**LiNbO3 (R3c): share of Li replaced by Na required for a given mean nearest-neighbour distance**

The share of Li replaced by Na is sought at which LiNbO3 (R3c) has a mean nearest-neighbour distance of 1.9593 Å (tolerance 0.0040 Å). Runs are done with PBEsol in Quantum ESPRESSO 7.5. Runs can only be made at the following settings: 0, 25, 50, 75 and 100 %.

A first run at 75 % gives a value of 1.9762 Å. This is too high, and the direction is not yet known. A second run at 25 % gives 1.9386 Å. Fitting a straight line to the last two results puts the target near 53 %. A run at 50 %, the nearest available setting, yields 1.9573 Å. This agrees with the target within tolerance, which ends the search.